We look for a crystal with a band gap of 0.55 eV, within 0.05 eV. There are 10 crystals of three elements to choose from. Each candidate is calculated on its own, with PW91 in SIESTA.

The mean atomic mass of each candidate is already known. It is listed below.

```
candidate	mean atomic mass (u)
ZrTaC2 (P4/mmm)	74.05
Sc2InN3 (I4/mmm)	41.13
PtIrSi2 (P2_1/m)	110.87
MgSnO2 (R-3m)	43.75
Zr2HfN3 (I4/mmm)	67.16
Ge2PbC (P-6m2)	91.12
KMgAs (P4/nmm)	46.11
Hf2SnC (P6_3/mmc)	121.93
VAlO4 (Cmmm)	23.65
TiGe2O6 (C222)	32.12
```

Among crystals of three elements, the band gap is mostly smaller where the mean atomic mass is higher. This is known from earlier results. We choose candidates with it in mind.

Candidate 1 is MgSnO2. We get a band gap of 0.34 eV.

The result is too low. Next comes a crystal with a lower mean atomic mass. We take TiGe2O6 (32.12 u) and get 3.67 eV.

A linear estimate from the last two results gives a mean atomic mass of about 43.02 u. Among the crystals left, Sc2InN3 is nearest, at 41.13 u. It gives 0.56 eV.

The search ends here, after three runs. This is the crystal we looked for.